The task is to find, among 11 films that contain selenium, a crystal with an ionisation energy of 4.365 eV, within 0.080 eV. We calculate the ionisation energy for one candidate after another, with r2SCAN in GPAW. The crystal structures were not relaxed with the same method. That step had already been done with PBE. The following table gives the band gap for each candidate, as obtained in earlier calculations.

| candidate | crystal structure | film | band gap (eV) |
|---|---|---|---|
| Pb6SeS5(100) | C2/m | 19.2 Å | 0.40 |
| SiSe2(110) | I-42d | 6.0 Å | 2.11 |
| In2Se3(0001) | R-3c | 6.3 Å | 1.08 |
| HfSiSe(100) | P4/nmm | 3.6 Å | 0.21 |
| TiSnSe4(110) | Imma | 5.3 Å | 0.70 |
| Zn2SeS(11-20) | P3m1 | 5.9 Å | 2.95 |
| Mg3Si3Se2O7(001) | – | 7 Å, Se at the surface | 1.46 |
| Pb2SeS(11-20) | R-3m | 8.6 Å | 1.58 |
| Mg3TeSeS(11-20) | P3m1 | 8.6 Å | 2.88 |
| SnSe(001) | rock salt | 12.0 Å | 0.71 |
| CdSe2(001) | Pa-3 | 13.5 Å | 1.00 |

The choice is guided by what earlier results show for films that contain selenium. Within this group, a larger band gap mostly comes with a higher ionisation energy. For In2Se3(0001), the first crystal we calculate, the ionisation energy is 5.928 eV. This is too high, so we turn to a crystal with a smaller band gap: Pb6SeS5(100), whose band gap is 0.40 eV. It gives 4.412 eV. That matches the target of 4.365 eV, so this is the crystal we wanted, and the search is complete after two runs.